## The volume per atom of Cd6SeS5 (Cm) as a function of share of S replaced by Te: work so far

We want to find the share of S replaced by Te at which the volume per atom of Cd6SeS5 (Cm) comes to 30.9 Å³, to within 0.4 Å³, using Stillinger-Weber calculations in LAMMPS. The calculations can be done at 0, 40, 60, 80 and 100 % and at no other settings.

The search begins at 100 %, with a result of 32.9 Å³. The first run already used the setting at the end of the range, and its value came out too high. Only settings on one side remain, so the next run used 80 %, which gave 31.2 Å³. That result falls inside the tolerance, and the search ends after two runs.